Search over share of Cu replaced by Ag for a chosen lattice parameter c of CuCSN (R3m)

The task is to find the share of Cu replaced by Ag at which the lattice parameter c of CuCSN (R3m) reaches 17.0182 Å, within 0.0500 Å. Each run is an r2SCAN calculation in the unnamed code. The set of permitted settings is limited to 0, 33.3, 66.7 and 100 %.

The first run, at 0 %, gives 16.3764 Å.

With the first run at an end of the range and its value too low, only one direction is left to explore. The workflow continues with 66.7 %: 17.0227 Å.

This is within the tolerance of the target, and the search ends after two runs.